Using PET-OMat-S in UPET, we calculate the bulk modulus of 10 crystals of space group P2/m one by one until one reaches 250.0 GPa, within 6.0 GPa. Previous calculations provide the mean nearest-neighbour distance of each candidate. They are listed in the table below.

```
candidate     mean nearest-neighbour distance (Å)
Hf5TiN6                                    2.2344
Ir3WO8                                     1.9854
AgAu3Sn4                                   2.8447
Ag2Au3Pd2Si3                               2.5521
TaNbRu2                                    2.6445
Ti3NbAl6Ni2                                2.5801
CoNiSe4                                    2.4159
Cd2Au3Pd2Si3                               2.5929
YScAl2N4                                   2.1566
TiTaNb2C4                                  2.2164
```

Earlier data on crystals of space group P2/m show a tendency that helps here. Those with a larger mean nearest-neighbour distance mostly have a lower bulk modulus, and the next candidate is chosen accordingly.

First calculated is Ti3NbAl6Ni2, and the result is 126.6 GPa.

The value is too low. A smaller mean nearest-neighbour distance should help, so YScAl2N4 (2.1566 Å) is next. Its result is 200.9 GPa.

Because this is too low, we try Ir3WO8, which has a smaller mean nearest-neighbour distance (1.9854 Å), and obtain 253.9 GPa.

This crystal is the one that was looked for, so the search ends here.